**Finding the strain along [111] under uniaxial stress that gives Au3Pt (Cu3Au type) a chosen density**

Our task is to find the strain along [111] under uniaxial stress for which the density of Au3Pt (Cu3Au type) comes to 18.783 g/cm³, allowing a deviation of 0.005 g/cm³. The calculations are done with MACE-MPA-0 in MACE. The available settings are -1, -0.5, 0, +0.5 and +1 %. Any answer therefore has to be one of these values.

The first run, at 0 %, gives 18.736 g/cm³.

The result so far is too low. Since stretching a crystal usually lowers its density, the next setting should lie on the side that corrects this, so we ran −1 %, which gave 18.781 g/cm³.

This result meets the target within the tolerance, so we stopped the search at this point.